Finding the biaxial strain in the (001) plane that gives NbC (rock salt) a chosen Fermi velocity

For NbC (rock salt), we search for the biaxial strain in the (001) plane that brings the Fermi velocity to 8.55 ×10⁵ m/s, accepting any result within 0.01 ×10⁵ m/s. All runs use PBEsol in CP2K 2026.2. Runs are available at -2.4, -1.6, -0.8 and 0 % and at no other settings.

The first run, at -1.6 %, gives 8.48 ×10⁵ m/s. This is too low. With a single run we cannot tell which direction to move, so a second run is made at -2.4 %. It gives 8.55 ×10⁵ m/s. With this result inside the tolerance, we stop after two runs.